**Matching a desired density across crystals that contain cobalt**

Which of 10 crystals that contain cobalt has a density of 10.77 g/cm³, within 0.20 g/cm³? The density is determined for one candidate at a time with the unnamed code using PBEsol.

The mean atomic mass of every candidate is already known and is listed in the following table.

| candidate | structure | mean atomic mass (u) |
|---|---|---|
| Ti3CoNi4Si4 | Pm | 45.80 |
| ZnCoPb2Se4 | P4/mmm | 106.82 |
| Al2CoIr | Heusler | 76.28 |
| In2Co3Pd3Bi2 | Pmm2 | 114.37 |
| Co10NiRh5 | Pm | 72.66 |
| Co3Cu3Sn2 | R3m | 75.61 |
| Co2SiGe | P2_1 | 54.65 |
| Fe5Co4Pd | P4/mmm | 62.14 |
| AlCoAgPt | F-43m | 97.22 |
| CoAuSn2 | P-3m1 | 123.33 |

Earlier results for crystals that contain cobalt show that those with a higher mean atomic mass mostly have a higher density, and this trend guided the choice of candidates.

Beginning with Ti3CoNi4Si4, one obtains a density of 6.18 g/cm³. The value lies below the target, which points to a candidate whose mean atomic mass is higher. For In2Co3Pd3Bi2, with 114.37 u, the result is 10.74 g/cm³. As this result meets the target within the tolerance, this crystal is the one being looked for, and the search was complete after two runs.